The Fermi velocity of PdAs2 (I4/mmm) should come to 7.779 ×10⁵ m/s, within 0.009 ×10⁵ m/s. The biaxial strain in the (001) plane that achieves this is sought with PBE+D3(BJ) in GPAW. At -1.2, 0, +1.2 and +2.4 % a run is possible, and at no other setting.

Starting at 0 % yields 7.914 ×10⁵ m/s. That is too high. One run cannot show which way to go, so a second one follows at -1.2 %. It gives 7.777 ×10⁵ m/s. Here the search ends, since the result is within the tolerance. By interpolation between runs, about -1.18 % would give exactly 7.779 ×10⁵ m/s.